# Finding the strain along [11-20] under uniaxial stress that gives TiGeO4 (P-3m1) a chosen volume per atom

We want to find the strain along [11-20] under uniaxial stress at which the volume per atom of TiGeO4 (P-3m1) comes to 22.565 Å³, to within 0.005 Å³, and use PBEsol calculations in VASP for this purpose. Runs exist for 0, +0.75, +1.5 and +2.25 % and for no other settings, so the question has to be answered on this grid.

The first run, at +2.25 %, gives 22.663 Å³. As stretching a crystal usually gives it more volume, and the present value is too high, the search moves towards +1.5 %. With this setting we obtain 22.633 Å³. From a straight line through the two latest points, the target should lie near -0.20 %. The closest setting available, 0 %, yields 22.562 Å³. This is within the tolerance of the target, so the search ends here.